Calculations with PBEsol in the unnamed plane-wave code are used to determine the biaxial strain in the (0001) plane at which Ge3N4 (P6_3/m) reaches a minimum direct gap of 1.9 eV, allowing a deviation of 0.1 eV. Calculations are available only at 0, +1, +2 and +3 %, so the answer can be given only in terms of these settings.

The search begins at 0 %, where the calculation yields 2.1 eV. The opening run used a setting at the limit of the range, and its value turned out to be too high. This left only one side of the range open, so the search moved on to +2 %, where the value was 1.6 eV. From a straight line through the last two results, the target should be reached at about +0.8 %, and the run at the nearest available setting, +1 %, yields 1.9 eV. With this value inside the tolerance, the search is complete, having taken three runs in total.

All of the calculations mentioned in this section are gathered in the following table, which preserves the order in which they were made.

\begin{tabular}{lr}
\hline
strain (\%) & minimum direct gap (eV) \\
\hline
0 & 2.1 \\
2 & 1.6 \\
1 & 1.9 \\
\hline
\end{tabular}